Which of 13 crystals that contain copper has a formation energy of -0.3954 eV/atom, within 0.0200 eV/atom? To answer this, the formation energy is calculated for one candidate at a time with LDA in the unnamed code. Listed below is the mean atomic mass of each candidate, known before the search.

| candidate | structure | mean atomic mass (u) |
|---|---|---|
| Cu3Ag3Sn2 | Pmm2 | 94.0 |
| Cu2SeO | C2 | 55.5 |
| In2NiCu7Ag2 | Pmm2 | 79.1 |
| TlCuSnN2 | P-4m2 | 82.9 |
| In2Cu3Au3 | Amm2 | 126.4 |
| SrGdCuO4 | I4mm | 53.2 |
| FeCu3Se2S2 | Cmm2 | 58.6 |
| Ti2NbCu3 | P3m1 | 63.2 |
| Fe2CuSe4 | spinel | 70.2 |
| Al2NiCu | Cmmm | 44.1 |
| Cu3Au2Sn | C2 | 117.2 |
| CuAuSn8 | C222 | 121.0 |
| Cr2CuSe4 | spinel | 69.1 |

Earlier results for crystals that contain copper show that those with a higher mean atomic mass mostly have a higher formation energy, and this guides the choice. First in line is Fe2CuSe4. Its calculated formation energy is -0.3163 eV/atom. A lower mean atomic mass is needed after this high result, and Cr2CuSe4, at 69.1 u, is calculated next, giving -0.3856 eV/atom. That crystal meets the target of -0.3954 eV/atom, and the search stops here.